# Selection by minimum direct gap within a set of crystals that contain fluorine

We look for a crystal among 12 crystals that contain fluorine whose minimum direct gap is 2.3 eV, to within 0.2 eV. Each candidate is calculated in turn, using rSCAN in VASP. The geometries used here come from an earlier relaxation with PBE.

The following table gives the mean atomic mass of all candidates. These values were available before the search.

```
candidate          mean atomic mass (u)
BaPdF4 (I4/mcm)                      53
BaMnSbF (P4/nmm)                     83
RbKMn2F6 (Fm-3m)                     35
PtF4 (Fdd2)                          54
YTaN2F2 (P-4m2)                      56
Na2BrF (P4/mmm)                      36
NaF (rock salt)                      21
SrPdF4 (I4/mcm)                      45
LuTaN2F2 (P-4m2)                     70
NaLiAs2F12 (R-3m)                    25
Sr2NF (R-3m)                         52
NaLiBi2F12 (R-3m)                    42
```

Earlier results for crystals that contain fluorine show that those with a higher mean atomic mass mostly have a smaller minimum direct gap. This trend guides the choice of candidates. The search begins with NaLiAs2F12, which gives a minimum direct gap of 5.6 eV. The result exceeds the target. So we choose YTaN2F2, whose mean atomic mass is higher at 56 u. Its result is 2.3 eV. The tolerance is met by this crystal. The search took two runs in total.